### Choice of thickness of a film with (001) faces for a target mean nearest-neighbour distance of NbC (rock salt)

We search for the thickness of a film with (001) faces that brings the mean nearest-neighbour distance of NbC (rock salt) to 2.184 Å, within 0.003 Å, using PBEsol calculations in VASP. The available settings are limited to 4.4, 8.9, 13.3 and 17.8 Å.

The first run, at 8.9 Å, gives 2.130 Å.

Since the value is too low and one point gives no direction, 17.8 Å is tried next, giving 2.185 Å.

This is within tolerance of the target, 2.184 Å, and the search ends after two runs.